Memo: share of Br replaced by I needed to reach a target mean nearest-neighbour distance for LiBr (rock salt)

Target: a mean nearest-neighbour distance of 2.86 Å for LiBr (rock salt), within 0.01 Å. The setting varied is share of Br replaced by I, and the mean nearest-neighbour distance is calculated with r2SCAN using VASP. Only the following settings can be checked: 0, 25, 50, 75 and 100 %.

Starting at 100 % yields 2.99 Å. The first run used the setting at one end of the range, and its value came out too high. Only settings on one side remain, so 50 % is next. It gives 2.87 Å. The result meets the target (2.86 Å) within tolerance. Search complete.